This entry determines the pressure at which the mean nearest-neighbour distance of Co2Ni2SiGe (P3m1) reaches 2.3338 Å, within 0.0020 Å, using SevenNet-0 calculations in SevenNet. The data cover the settings 0, 2.5, 5 and 7.5 GPa and no others.

The first run, at 7.5 GPa, gives 2.3289 Å.

At this point the value is too low. From physics, pressure usually brings the atoms closer together, so 5 GPa comes next, with a result of 2.3369 Å.

Between 5 GPa and 7.5 GPa, which are neighbours among the available settings, the result passes through 2.3338 Å, yet neither run lands within the tolerance. The search ends with 5 GPa as the closest, at 2.3369 Å. Interpolating linearly gives about 6.0 GPa.